At which pressure does the band gap of BeS (wurtzite) reach 4.5 eV, within 0.1 eV? We answer this with calculations using HSE06@PBE in GPAW 26.7.0. Structure relaxation was done separately, with PBE. Settings in between cannot be run. The allowed settings are 0, 5, 10 and 20 GPa.

The first run is at 0 GPa. It gives 4.7 eV. The first run used the setting at one end of the range, and its result was too high. Only settings on one side of it are left. The next run uses 5 GPa. It gives 4.5 eV. The tolerance is met. The search took two runs in total.